### Matching a required electron affinity within a set of films that contain aluminium

Which of 14 films that contain aluminium reaches an electron affinity of 4.7 eV within 0.1 eV? I address this with PBEsol calculations in ABINIT, one candidate after another. I start from the band gap values of the candidates, known from earlier calculations and collected in the following table.

| candidate | crystal structure | film | band gap (eV) |
|---|---|---|---|
| AlGa5P6(010) | Cm | 5.8 Å | 0.3 |
| Al2Ga2InP5(100) | Imm2 | 3.9 Å | 1.7 |
| Al2O3(0001) | – | 9 Å, Al at the surface | 4.9 |
| Al5InSeC3S2(10-10) | – | 10 Å, In at the surface | 0.9 |
| Al3GaP4(010) | Cm | 9.6 Å | 1.7 |
| AlGaSbP(11-20) | P3m1 | 8.2 Å | 1.2 |
| AlGa2InP4(010) | Cm | 9.8 Å | 1.5 |
| LiAlO2(11-20) | R-3m | 4.2 Å | 2.5 |
| AlBP2(11-20) | R3m | 7.0 Å | 0.7 |
| AlB2Sb2As(11-20) | P3m1 | 3.8 Å | 1.0 |
| Al3GaO6(0001) | – | 9 Å, Ga at the surface | 3.9 |
| GaAlN2(11-20) | P3m1 | 9.4 Å | 2.3 |
| AlPO4(100) | I-4 | 7.6 Å | 3.7 |
| InAlN2(11-20) | P3m1 | 6.6 Å | 1.0 |

For films that contain aluminium, earlier results indicate that the electron affinity is mostly smaller where the band gap is larger. This guides my choice.

The first candidate is Al2Ga2InP5(100), for which I obtain 3.8 eV. Since the value is too low, the next candidate should have a smaller band gap. I take AlGa5P6(010) (0.3 eV), which yields 5.2 eV. A linear estimate from the last two points gives a band gap of about 0.8 eV. I therefore calculate Al5InSeC3S2(10-10), with 0.9 eV the closest remaining, and get 3.7 eV. From a linear estimate based on the last two results, I expect the target near a band gap of 0.5 eV. The nearest remaining candidate is AlBP2(11-20), at 0.7 eV, which yields 4.7 eV. I therefore take this crystal as the one I was looking for, since its result meets the target within the tolerance. In total I made four runs.